Finding the share of Si replaced by Ge that gives TiSi (Pnma) the wanted lattice parameter a

Goal: find the share of Si replaced by Ge at which the lattice parameter a of TiSi (Pnma) is 6.590 Å, give or take 0.003 Å. The calculations are done with MACE-MPA-0 in MACE. Only a fixed set of settings is available for runs, namely 0, 6.25, 12.5 and 25 %.

Our first run is at 6.25 %, with a result of 6.546 Å. The value is too low, but one run does not show the direction. We try 12.5 % next and get 6.560 Å. A linear estimate based on the last two runs lands at about 25.9 %. The run at the nearest setting, 25 %, gives 6.589 Å. This falls inside the tolerance, so the search is finished.